For InAgO2 (R-3m), I searched for the biaxial strain in the (0001) plane that gives an in-plane stress of −1.94 GPa within 0.20 GPa, using calculations with PBEsol in GPAW. My calculations are limited to the settings -1, -0.5, +0.5 and +1 %.

For a starting point I chose −0.5 %. This gave −0.99 GPa. Because more stretching needs more tensile stress, and my value was too high, I tried −1 % next and obtained −2.02 GPa. The result is within the tolerance, which ended the search after two runs. Between the runs, the value should pass exactly −1.94 GPa at about −0.961 %, according to an interpolation.